## Finding the pressure that brings WSnO5 (Pmm2) to a chosen density

At which pressure does the density of WSnO5 (Pmm2) reach 6.92 g/cm³, within 0.02 g/cm³? Calculations with PBEsol in VASP 6.6.1 answer this. Each candidate setting must come from this list: 0, 4, 8 and 12 GPa.

We start at 0 GPa and obtain 6.47 g/cm³. The value so far is too low. Since pressure raises the density, the next run moves to 8 GPa, which gives 6.77 g/cm³.

Drawing a straight line through the two latest points puts the target near 12.0 GPa. At 12 GPa, the nearest setting we can use, the value is 6.92 g/cm³. That is within the tolerance, so the search stops here.